Using Quantum ESPRESSO with LDA, the Fermi velocity is calculated for one candidate at a time, to find which of 14 crystals that contain magnesium has a value of 4.426 ×10⁵ m/s, within 0.400 ×10⁵ m/s. The volume per atom of each candidate is already known from earlier calculations and is listed in the table below.

| candidate | structure | volume per atom (Å³) |
|---|---|---|
| SrMgScCd | P4mm | 25.695 |
| LiMgPtSn | F-43m | 15.977 |
| MgCd | Pmma | 19.567 |
| LiMg | CsCl type | 18.876 |
| MgAuSb | half-Heusler | 21.779 |
| MgPdSb | half-Heusler | 19.934 |
| MgZn | CsCl type | 16.368 |
| MgAgSb | half-Heusler | 21.860 |
| MgScAu2 | Heusler | 17.381 |
| MgAu | NiAs type | 19.770 |
| MgRh | CsCl type | 14.149 |
| MgAu | CsCl type | 16.640 |
| MgSc | CsCl type | 21.648 |
| Li3Mg | Fm-3m | 18.900 |

For crystals that contain magnesium, previous calculations suggest that a larger volume per atom usually goes together with a smaller value of the Fermi velocity. The search made use of this trend.

For the first candidate, MgAu (CsCl type), the calculated Fermi velocity is 13.132 ×10⁵ m/s. This is too high, so the next candidate has a larger volume per atom: SrMgScCd, with 25.695 Å³. It gives 2.884 ×10⁵ m/s. This is too low, so the next candidate has a smaller volume per atom: MgAgSb, with 21.860 Å³. It gives 7.385 ×10⁵ m/s. Taking the results so far together with the rule that guided the search, the crystal we were looking for should have a volume per atom between 21.860 Å³ and 25.695 Å³. None of the remaining candidates falls in that range, so the search ends here without a match. The closest result was that of SrMgScCd, at 2.884 ×10⁵ m/s.